At what biaxial strain in the (10-10) plane does the Fermi velocity of Ru (hcp) come to 6.93 ×10⁵ m/s, within 0.03 ×10⁵ m/s? Calculations with PBEsol in FLEUR answer this. The crystal structures were relaxed beforehand with PBE. The runs are restricted to -3, -1.5, 0, +1.5 and +3 %.

The first run, at 0 %, gives 6.71 ×10⁵ m/s.

To learn which way raises the value, which is too low, a second run at -3 % follows, with 6.95 ×10⁵ m/s.

The target of 6.93 ×10⁵ m/s is thus met within the tolerance.